# Search over biaxial strain in the (11-20) plane for a chosen density of GeTe (R3m)

Target: a density of 6.55 g/cm³ for GeTe (R3m), within 0.02 g/cm³. Setting varied: biaxial strain in the (11-20) plane. Each run is calculated with PBEsol in GPAW. Runs are available only at the following settings: -1.6, -0.8, 0, +0.8 and +1.6 %.

The first run, at 0 %, gives 6.38 g/cm³. The result is too low, and because stretching a crystal usually lowers its density, the search moves to -1.6 %. This run gives 6.55 g/cm³. With this result inside the tolerance, the workflow finishes after two runs.